Determination of the biaxial strain in the (001) plane at which Fe3Ni2 (P4/mmm) attains a prescribed mean nearest-neighbour distance

The aim is to find the biaxial strain in the (001) plane that brings the mean nearest-neighbour distance of Fe3Ni2 (P4/mmm) to 2.4560 Å, within 0.0050 Å. This is done by a sequence of calculations with PET-OMat-S in UPET. The settings open to calculation are restricted to -2.4, -1.2, 0, +1.2 and +2.4 %.

The search is begun at -2.4 %, where 2.4266 Å is obtained. Because the current result is too low and stretching a crystal usually moves its atoms apart, the search proceeds to -1.2 %. The value found there is 2.4565 Å. This value lies within the tolerance of the target, so the search is concluded after two runs.